The search covers 9 crystals with the Heusler structure that contain mercury for a density of states near the Fermi level of 0.489 states/eV per atom ± 0.020 states/eV per atom. Each candidate is calculated separately with PBEsol in GPAW 26.7.0. Earlier calculations give the mean nearest-neighbour distance for each candidate:

```
candidate  mean nearest-neighbour distance (Å)
SrCdHg2                                  3.195
LiHg2Bi                                  3.139
SrCaHg2                                  3.324
LuMgHg2                                  3.027
NaSrHg2                                  3.302
SrTlHg2                                  3.260
Ca2HgSb                                  3.272
MgZn2Hg                                  2.834
Ni2HgGe                                  2.617
```

Earlier results for crystals with the Heusler structure that contain mercury show that those with a larger mean nearest-neighbour distance mostly have a higher density of states near the Fermi level. This guides the choice of the next candidate.

Starting with MgZn2Hg, the calculated density of states near the Fermi level is 0.322 states/eV per atom.

To raise the value, LuMgHg2 (mean nearest-neighbour distance 3.027 Å, so larger) is tried: 0.334 states/eV per atom.

SrCdHg2 follows, chosen for its larger mean nearest-neighbour distance of 3.195 Å. Result: 0.483 states/eV per atom.

The result lies within the tolerance, so the search stops at this crystal.